Our aim is to find the thickness of a film with (100) faces at which WO3 (P4/ncc) has an electron affinity of 7.43 eV, within 0.10 eV. To this end we carry out a series of HSE06 calculations in VASP 6.6.1. The starting point for these calculations was a set of structures already relaxed with r2SCAN. The only settings at which we can run the calculation are 5.2, 7.9, 10.5 and 13.1 Å.

The search opens with a run at 10.5 Å, which gives 6.96 eV. We are below the target and need a second point to see which way to go. At 7.9 Å the calculation gives 6.24 eV. The direction was wrong, so we move to the other side, to 13.1 Å, and find 7.41 eV. That falls within the tolerance, so no further runs are needed, and the search is complete after three runs.